Crystals that contain molybdenum: screening by formation energy

The question here is which of the 11 crystals that contain molybdenum comes to a formation energy of −0.6348 eV/atom, to within 0.0500 eV/atom. Calculations are done one candidate at a time, with PBE in Quantum ESPRESSO.

Earlier calculations give the following values of mean nearest-neighbour distance for the candidates:

```
candidate   structure  mean nearest-neighbour distance (Å)
TiMoSiGe        P-6m2                               2.6010
TiMoCN            R3m                               2.1266
TaIn6Mo        P4/mmm                               2.9898
VMoC             P3m1                               2.0559
TiAu2MoO6      P4/mmm                               2.0675
IrMoO5           Amm2                               1.8957
TiMo2Si2C5        R3m                               1.9463
WMo2             Fmmm                               2.7378
TiMoC            P3m1                               2.1187
Nb3MoCN3         Pmm2                               2.1662
NbW2Mo3          Amm2                               2.7374
```

Earlier results for crystals that contain molybdenum show that those with a larger mean nearest-neighbour distance mostly have a higher formation energy, and this guided the choice of candidates.

First candidate: WMo2, 0.0009 eV/atom.

To bring the value down, a candidate with a smaller mean nearest-neighbour distance is needed. Nb3MoCN3, whose mean nearest-neighbour distance is 2.1662 Å, gives −0.7175 eV/atom.

To bring the value up, a candidate with a larger mean nearest-neighbour distance is needed. TiMoSiGe, whose mean nearest-neighbour distance is 2.6010 Å, gives −0.3016 eV/atom.

The search ended without a match. On the results gathered and the rule that guided the search, the wanted crystal should have a mean nearest-neighbour distance between 2.1662 Å and 2.6010 Å, but none of the untried candidates falls in that range. The closest result was that of Nb3MoCN3, at −0.7175 eV/atom.